Screening crystals that contain antimony for a target minimum direct gap

The goal is to find, among 12 crystals that contain antimony, a crystal with a minimum direct gap of 0.84 eV. A deviation of 0.06 eV is accepted. The minimum direct gap of each candidate is computed separately with LDA in SIESTA. Before these calculations, all structures had been relaxed with r2SCAN.

The table below lists the mean atomic mass of each candidate, which is already known.

```
candidate     structure  mean atomic mass (u)
B2SbAs             Pmm2                  54.6
AlGa2Sb3             Pm                  88.6
Al5Ga3Sb4As4         Cm                  70.7
Al2GaSbAs2        I-4m2                  65.9
NaSbS2             C2/m                  52.2
B5SbAs3P            R3m                  43.2
TiNbSbO6            P-1                  39.8
Al7Sb4As3            Cm                  64.3
Na3SbS4           I-43m                  39.9
Al4SbAs2P           R3m                  51.3
Li3SbS4           I-43m                  33.9
Al4SbP3            Amm2                  40.3
```

Earlier results indicate a rule for crystals that contain antimony. Those with a higher mean atomic mass mostly show a smaller minimum direct gap. The search relies on this rule.

1. Candidate one is Li3SbS4. Its calculated minimum direct gap is 1.69 eV.
2. The target is lower than this result. A candidate with a higher mean atomic mass is therefore chosen. B2SbAs, at 54.6 u, gives 0.83 eV.

This is the crystal that was looked for. No further candidates need to be checked.